**Crystals that contain oxygen: identification of a crystal with a specified volume per atom**

One candidate at a time, r2SCAN calculations in VASP 6.6.1 are used to find which of 10 crystals that contain oxygen reaches a volume per atom of 11.2 Å³, to within 0.2 Å³. For every candidate the mean atomic mass is known beforehand. It is given below.

```json
[
  {"candidate": "Sr3Cd2O5", "structure": "Immm", "mean atomic mass (u)": 56.8},
  {"candidate": "Y3AlO6", "structure": "Cmc2_1", "mean atomic mass (u)": 39.0},
  {"candidate": "CaTiAl2O6", "structure": "R32", "mean atomic mass (u)": 23.8},
  {"candidate": "SrGeH2O4", "structure": "I-42d", "mean atomic mass (u)": 28.3},
  {"candidate": "SrTiO3", "structure": "I4/mcm", "mean atomic mass (u)": 36.7},
  {"candidate": "ZrO2", "structure": "P4_2/nmc", "mean atomic mass (u)": 41.1},
  {"candidate": "ScFeBi2O6", "structure": "R-3", "mean atomic mass (u)": 61.5},
  {"candidate": "MgCdCu2O4", "structure": "Pm", "mean atomic mass (u)": 41.0},
  {"candidate": "MgSc2PbO6", "structure": "Imm2", "mean atomic mass (u)": 41.7},
  {"candidate": "InBi2BrO4", "structure": "P4/mmm", "mean atomic mass (u)": 84.6}
]
```

In earlier results for crystals that contain oxygen, the volume per atom is mostly larger where the mean atomic mass is higher. This was taken as a guide for the search among crystals that contain oxygen.

For MgSc2PbO6, taken first, the volume per atom is found to be 12.3 Å³. To bring the value down, SrTiO3 is calculated (mean atomic mass 36.7 u, lower): 12.0 Å³. The value exceeds the target. A lower mean atomic mass is chosen, that of SrGeH2O4 (28.3 u), giving 11.3 Å³. This matches the target within the tolerance, and the search ends with this crystal.